# Matching a chosen band gap within a set of crystals of space group P2_1/m

Which of these 12 crystals of space group P2_1/m reaches a band gap of 1.546 eV, to within 0.200 eV? To find out, we run r2SCAN+D3(BJ) calculations in the unnamed plane-wave code, one crystal after another. From earlier calculations, the volume per atom of every candidate is already known:

| candidate | volume per atom (Å³) |
|---|---|
| Y2Si2O7 | 12.7 |
| SiH9C3Cl | 10.8 |
| GeH9C3Cl | 11.0 |
| ZnSn2O3 | 17.1 |
| PbH9C3Cl | 11.7 |
| HfS3 | 20.4 |
| BiSbTe3 | 33.9 |
| ThTe3 | 35.8 |
| ZrSe3 | 24.0 |
| CdSnO2 | 16.8 |
| SnH9C3Cl | 11.6 |
| ZrS3 | 20.8 |

Previous results for crystals of space group P2_1/m show band gap mostly decreasing as volume per atom increases, so the candidates are chosen with that in mind.

We start with PbH9C3Cl, which gives 4.110 eV.

Above target. Going to a larger volume per atom, we calculate ZrS3 (20.8 Å³) and get 1.452 eV.

Since the value is within the tolerance, this is the crystal the search was meant to find.